We searched 8 crystals that contain gallium for one with a minimum direct gap of 0.80 eV, within 0.09 eV, computing the minimum direct gap of each candidate in turn with r2SCAN+SOC in VASP 6.6.1. We took structures that had already been relaxed with PBEsol. The mean atomic mass, already known for every candidate, is listed below.

<table>
<tr><th>candidate</th><th>structure</th><th>mean atomic mass (u)</th></tr>
<tr><td>GaInN2</td><td>R3m</td><td>53.14</td></tr>
<tr><td>GaAs</td><td>wurtzite</td><td>72.32</td></tr>
<tr><td>GaSb</td><td>zinc blende</td><td>95.74</td></tr>
<tr><td>GaAs</td><td>zinc blende</td><td>72.32</td></tr>
<tr><td>GaP</td><td>zinc blende</td><td>50.35</td></tr>
<tr><td>GaN</td><td>wurtzite</td><td>41.87</td></tr>
<tr><td>Al2GaN3</td><td>P3m1</td><td>27.62</td></tr>
<tr><td>ScGaN2</td><td>P3m1</td><td>35.67</td></tr>
</table>

Among crystals that contain gallium, a higher mean atomic mass has mostly gone with a smaller minimum direct gap in earlier results, and this guides which candidate to try. The search began with GaSb, with a result of 0.25 eV. The value is below the target, and the next candidate therefore has a lower mean atomic mass. For GaAs (wurtzite), with 72.32 u, the result is 0.75 eV. This is within the tolerance, so the crystal sought has been found after two runs.